Dependence of the band gap of AlB3As4 (P-43m) on the biaxial strain in the (001) plane

For AlB3As4 (P-43m), the biaxial strain in the (001) plane is varied until the calculated band gap equals 1.382 eV within 0.030 eV. All runs use HSE06 in PySCF 2.15.1. The crystal structures were relaxed beforehand with a different method, PBEsol. Calculations are available only at the settings -4.5, -3, -1.5 and 0 %.

The first run, at 0 %, gives 1.558 eV. First run: extreme setting, value too high. Only the settings on one side remain, so −1.5 % comes next. Result: 1.402 eV. This meets the target of 1.382 eV within the tolerance, and the search concludes after two runs.